Selecting a crystal from crystals that contain indium by its maximum zone-centre phonon frequency without LO shift

Goal: one of 12 crystals that contain indium with a maximum zone-centre phonon frequency without LO shift of 374.96 cm⁻¹, within 30.00 cm⁻¹. Candidates are calculated singly with PBE in CP2K.

Earlier calculations provide the volume per atom for all candidates, as follows.

| candidate | structure | volume per atom (Å³) |
|---|---|---|
| TaInC2 | P6_3mc | 15.7 |
| TaInO4 | P-4m2 | 11.6 |
| Al2GaInN4 | P-42m | 12.2 |
| AlIn3As3P | Pm | 27.3 |
| GaIn2Sb2As | P3m1 | 32.4 |
| Al3Ga2InP6 | P31m | 21.8 |
| ZrZn2In | P4/mmm | 18.6 |
| InB2PN2 | P3m1 | 11.4 |
| InAs | wurtzite | 29.8 |
| InBN2 | R-3m | 9.2 |
| La2GaInO6 | R-3 | 13.5 |
| In4SbAs2P | I-42m | 30.6 |

For crystals that contain indium, earlier results link a larger volume per atom to a lower value of maximum zone-centre phonon frequency without LO shift in most cases. I pick candidates with this in mind.

The first candidate is GaIn2Sb2As, with a maximum zone-centre phonon frequency without LO shift of 219.91 cm⁻¹. That is too low, so I take a crystal with a smaller volume per atom next: AlIn3As3P, whose volume per atom is 27.3 Å³. It gives 383.06 cm⁻¹. This crystal meets the target, and I end the search.